Adjusting biaxial strain in the (100) plane to obtain a given density for Si3Ge3N8 (C2)

At which biaxial strain in the (100) plane does the density of Si3Ge3N8 (C2) come to 4.57 g/cm³, within 0.01 g/cm³? I settle this with PET-OMAD-S calculations in UPET 0.3.1. My calculations are restricted to the settings 0, +1.5, +3 and +4.5 %, so I cannot evaluate any value in between.

My first calculation is at 0 %, with a result of 4.71 g/cm³.

The result so far is too high. Since stretching a crystal usually lowers its density, I move to +3 %, which gives 4.59 g/cm³.

The last step went the right way, but not far enough. I go on to +4.5 % and obtain 4.54 g/cm³.

Between +3 % and +4.5 % there is no further setting to try, and the target of 4.57 g/cm³ falls between their results. Neither is within the tolerance. Closest: +3 %, giving 4.59 g/cm³. Linear estimate for the target: about +3.6 %.